Goal: among 11 crystals of space group R3m that contain arsenic, find one whose maximum zone-centre phonon frequency without LO shift is 358 cm⁻¹ within 6 cm⁻¹. Calculations use PET-OMat-S in UPET 0.3.1, one crystal at a time. Each candidate's mean atomic mass is given here:

\begin{tabular}{lr}
\hline
candidate & mean atomic mass (u) \\
\hline
Al5Sb4As & 69.69 \\
In7As3P4 & 82.31 \\
ScZnAsSe & 66.06 \\
Al4GaAs5 & 55.23 \\
Ga4InSb4As & 95.57 \\
Al3Ga2SbAs4 & 64.18 \\
Al7As3P4 & 38.40 \\
GaInBiAs & 117.11 \\
CaAl4As4Se & 52.67 \\
Ga7As3P4 & 59.77 \\
CrCuAsBr & 67.59 \\
\hline
\end{tabular}

In crystals of space group R3m that contain arsenic, a lower maximum zone-centre phonon frequency without LO shift mostly goes with a higher mean atomic mass, according to earlier results. This guides the search.

1. We calculate In7As3P4 first and get 306 cm⁻¹.
2. Too low. Next is CrCuAsBr, whose mean atomic mass is lower, at 67.59 u. The result is 277 cm⁻¹.
3. Against the rule of thumb, CrCuAsBr moves away from the target. The mean atomic mass is not all that matters. Since the result is too low, the next candidate has a lower mean atomic mass: Al7As3P4, at 38.40 u, giving 452 cm⁻¹.
4. From the last two results, a straight line gives about 54.08 u for the mean atomic mass. We take Al4GaAs5 (55.23 u) and get 375 cm⁻¹.
5. The linear estimate is a mean atomic mass of about 58.95 u. The closest remaining candidate is Ga7As3P4, at 59.77 u, which gives 361 cm⁻¹.

That is the crystal we were after. The search ends.